Target: a maximum gap near the Fermi level of 0.468 eV, within 0.100 eV. The candidates are 11 point defects in crystals that contain germanium. We run PBE calculations in the unnamed plane-wave code, one crystal after another.

For each candidate, the distance to the site's neighbours is known from earlier calculations. The table lists these values.

| candidate | crystal structure | defect | mean distance to neighbours (Å) |
|---|---|---|---|
| SiGeO4 | P2_1/c | Bi-doped, cell of 48 atoms | 2.146 |
| Ge4SeS3 | Cm | Ga-doped, cell of 32 atoms | 2.850 |
| Mg2SiGeO6 | R3 | Al-doped, cell of 40 atoms | 1.926 |
| MgGeO3 | R-3 | Ga-doped, cell of 40 atoms | 2.108 |
| HfGe5N8 | Pm | C-doped, cell of 28 atoms | 1.925 |
| GeSb2Te4 | R3m | I-doped, cell of 28 atoms | 3.228 |
| Si2GeO6 | C2 | 12.5% Ga | 1.836 |
| Si5GeC4 | I-4 | In-doped, cell of 40 atoms | 2.228 |
| BaSr2MgGe2O8 | P-3m1 | N-doped, cell of 28 atoms | 1.808 |
| Ge3N4 | Fd-3m | S-doped, cell of 28 atoms | 2.339 |
| MgGeP2 | Pna2_1 | Al-doped, cell of 32 atoms | 2.370 |

The choice is guided by earlier results for point defects in crystals that contain germanium. They show that a larger distance to the site's neighbours mostly comes with a smaller maximum gap near the Fermi level. For C-doped HfGe5N8, the first candidate, we get 0.639 eV. Above target. The next choice is Al-doped Mg2SiGeO6, with a larger distance to the site's neighbours of 1.926 Å. Its result is 4.328 eV. Against expectation, Al-doped Mg2SiGeO6 lands further from the target. Other factors besides the distance to the site's neighbours play a role. Since the value is too high, we look for a larger distance to the site's neighbours. I-doped GeSb2Te4 has 3.228 Å. It gives 0.230 eV. The result is below the target. The next candidate should have a smaller distance to the site's neighbours. We take Al-doped MgGeP2, whose distance to the site's neighbours is 2.370 Å, and get 1.368 eV. Too high. We move to a larger distance to the site's neighbours and try Ga-doped Ge4SeS3 (2.850 Å). The result is 0.495 eV. This crystal meets the target of 0.468 eV within the tolerance. We stop here, after five runs.